The target is a linear thermal expansion coefficient at 300 K of 27 ×10⁻⁶/K, with a tolerance of 1 ×10⁻⁶/K. There are 9 crystals of space group R-3m that contain arsenic to choose from. Each linear thermal expansion coefficient at 300 K comes from a PBEsol calculation in VASP.

The table below lists the bulk modulus of each candidate. These values come from earlier calculations.

| candidate | bulk modulus (GPa) |
|---|---|
| Ca2AsI | 33.87 |
| SrSn2As2 | 47.50 |
| K4ZnAs2 | 16.55 |
| As | 56.54 |
| Al2AsP | 98.01 |
| K3Cu3As2 | 27.96 |
| Ba2AsCl | 28.33 |
| K4CdAs2 | 15.97 |
| GaInAs2 | 76.35 |

Among crystals of space group R-3m that contain arsenic, a higher bulk modulus usually goes with a smaller linear thermal expansion coefficient at 300 K. The search uses this to pick the next candidate.

For Ba2AsCl, the first candidate, the linear thermal expansion coefficient at 300 K is 22 ×10⁻⁶/K. This is too low. So a crystal with a lower bulk modulus is next: K4CdAs2, with 15.97 GPa. It gives 27 ×10⁻⁶/K. This crystal meets the target. No further candidates were checked.